We ask at which share of Ni replaced by Pd the mean nearest-neighbour distance of Ni3Sb4 (C2/m) reaches 2.5985 Å, within 0.0070 Å, and answer this with WC calculations in SIESTA. Calculations are available only at the following settings: 0, 33.3, 66.7 and 100 %.

The first run, at 33.3 %, gives 2.6441 Å. The value is too high, but with only one point the direction is unclear. A run at 66.7 % gives 2.6852 Å. Since the value moved in the wrong direction, we turn to 0 %, on the opposite side, which gives 2.5963 Å. The value falls within the tolerance, and the search stops here, having used three runs. Between the calculated points, exactly 2.5985 Å corresponds to roughly 1.5 %.